Goal: a density of 7.018 g/cm³, within 0.100 g/cm³, among 9 crystals that contain lutetium. The density comes from PET-MAD-S 1.6 calculations in UPET, one candidate at a time.

The candidates and their known mean atomic masses are:

```json
[
  {"candidate": "LuF3 (P-3m1)", "mean atomic mass (u)": 58},
  {"candidate": "LuWAs3 (R-3c)", "mean atomic mass (u)": 117},
  {"candidate": "LuYCl6 (Fm-3m)", "mean atomic mass (u)": 60},
  {"candidate": "Lu2ScIn9 (P-3m1)", "mean atomic mass (u)": 119},
  {"candidate": "LuAu (CsCl type)", "mean atomic mass (u)": 186},
  {"candidate": "LuIn2Ge (P4/mmm)", "mean atomic mass (u)": 119},
  {"candidate": "LuGaIn2 (P4/mmm)", "mean atomic mass (u)": 119},
  {"candidate": "LuAuSeS (I4_1md)", "mean atomic mass (u)": 121},
  {"candidate": "LuYB4C4 (P4/m)", "mean atomic mass (u)": 36}
]
```

For crystals that contain lutetium, those whose mean atomic mass is higher have mostly had a density that is higher as well, according to earlier results. That guides which candidate comes next.

I start with LuAu, which gives 14.488 g/cm³. That is too high, so the next candidate should have a lower mean atomic mass: LuF3, with 58 u. It gives 7.015 g/cm³. With this, the crystal that meets the target of 7.018 g/cm³ is found, and the search ends.